**Determination of the biaxial strain in the (010) plane that sets the volume per atom of Pt8Si7Ge (Pm)**

Question: at which biaxial strain in the (010) plane does the volume per atom of Pt8Si7Ge (Pm) reach 15.35 Å³, within 0.02 Å³? Calculations with PET-OMat-S in UPET are used to answer it. The settings at which a run can be performed are -2.25, -1.5, -0.75 and 0 %, and no intermediate values are available.

A first calculation at 0 % gives 15.50 Å³. The current value is too high. Since stretching a crystal usually gives it more volume, the next run moves to -1.5 %, which gives 15.32 Å³.

The runs at -1.5 % and 0 % lie on either side of the target. A run at -0.75 %, between them, yields 15.41 Å³. Final state of the search: no setting within the tolerance. The results for the neighbouring settings -1.5 % and -0.75 % enclose 15.35 Å³. Of the two, -1.5 % comes closest, at 15.32 Å³. The straight-line estimate for reaching the target is about -1.25 %.